Using PBEsol in VASP, we search for the biaxial strain in the (001) plane that gives BaSrTi2O6 (Cm) a volume per atom of 12.73 Å³, within a tolerance of 0.04 Å³. Calculations can be done at 0, +1.5, +3 and +4.5 % and at no other settings.

A first run at 0 % comes out at 12.25 Å³.
We are too low at the moment. Recall that stretching a crystal usually gives it more volume. Following that, we try +3 % next, which gives 12.71 Å³.
This is within the tolerance, and no further runs are needed.